We search 9 crystals of space group Cm for one with an effective hole mass of 1.92 mₑ, within 0.07 mₑ, and calculate the effective hole mass with PBEsol in VASP for one candidate at a time. For each candidate, the minimum direct gap is already known from earlier calculations:

\begin{tabular}{lr}
\hline
candidate & minimum direct gap (eV) \\
\hline
YSc4In2N7 & 0.836 \\
Li2HgSnSe3S & 0.884 \\
Ge3Te2S & 0.437 \\
La3ScO6 & 3.628 \\
Al3BiO6 & 0.449 \\
Al5InSb4As2 & 0.502 \\
Rb2Ge2I3Br3 & 0.446 \\
AlGa4As4P & 0.955 \\
Mg5PbSe4S2 & 1.953 \\
\hline
\end{tabular}

The search relies on earlier results for crystals of space group Cm, in which a larger minimum direct gap mostly comes with a larger effective hole mass.

Our first calculation, for Al3BiO6, yields an effective hole mass of 1.77 mₑ. To bring the value up, we take Al5InSb4As2, a crystal with a larger minimum direct gap of 0.502 eV. The result is 0.18 mₑ. Against the rule of thumb, Al5InSb4As2 takes us further from the target. The minimum direct gap is clearly not all that counts, and we go on. To bring the value up, we take La3ScO6, a crystal with a larger minimum direct gap of 3.628 eV. The result is 1.92 mₑ. With this result the crystal matches 1.92 mₑ, and the search stops after three runs.